This section determines the share of Zn replaced by Mg required for ZnAu (CsCl type) to reach a lattice parameter a of 4.599 Å within 0.009 Å. All runs were performed in Quantum ESPRESSO 7.5 at the PBEsol level. Only the settings 0, 33.3, 66.7 and 100 % can be used for the runs.

The first run, at 33.3 %, gave 4.470 Å. As the result lies below the target and the trend is not yet known, a second point was calculated at 0 %, with the result 4.416 Å. The change went the wrong way, so 66.7 % was calculated next, on the other side, giving 4.530 Å. The change was in the right direction but insufficient, and 100 % was therefore tried next, yielding 4.605 Å. This is within the tolerance of the target, and the search was ended after four runs.